We want the mean nearest-neighbour distance of NaBr (rock salt) at 2.9449 Å, within 0.0020 Å. Calculations with PET-OMat-S in UPET tell us which thickness of a film with (001) faces achieves this. We restrict the search to 6, 9.1, 12.1 and 15.1 Å, since these are the only settings at which a run is possible.

A first calculation at 12.1 Å gives 2.9824 Å.

The result is above the target. To find the direction, we run at 6 Å as well, and obtain 2.9449 Å.

We are now within the tolerance, so no further run is needed. The search takes two runs in total.